# Adjusting the pressure to give ZnSiN2 (P3m1) a chosen density

For ZnSiN2 (P3m1), the task is to find the pressure at which the density comes to 4.76 g/cm³, give or take 0.01 g/cm³. The runs were done with MACE-MPA-0 in MACE. Keep in mind that we can only run the calculations at 0, 3, 6 and 9 GPa, so the answer has to be one of those settings.

A first run at 9 GPa gives 4.88 g/cm³. The current result is too high, and pressure raises the density. Putting those two together, the next setting to try was 3 GPa. It gave 4.73 g/cm³.

With the target somewhere between 3 GPa and 9 GPa, the obvious next setting is 6 GPa. The result is 4.80 g/cm³. Between 3 GPa and 6 GPa there is no setting left to try, and neither result is within the tolerance of the target. The target, 4.76 g/cm³, lies between them. The nearest result is that of 3 GPa, 4.73 g/cm³, and a linear interpolation puts the crossing at about 4.3 GPa.